Using PET-MAD-S 1.6+D3(BJ) in UPET, we look for the biaxial strain in the (001) plane that brings the maximum zone-centre phonon frequency without LO shift of Li2CuSb (F-43m) to 363.03 cm⁻¹, within 0.50 cm⁻¹. The runs can only be made at the following settings: -1, 0, +1 and +2 %.

The first run, at 0 %, gives 368.20 cm⁻¹.

The result lies too high. One point alone does not show the trend, so we add a run at +2 %, which yields 363.11 cm⁻¹. The run at +2 % gives 363.11 cm⁻¹, which is close enough to 363.03 cm⁻¹. In total, the search took two runs.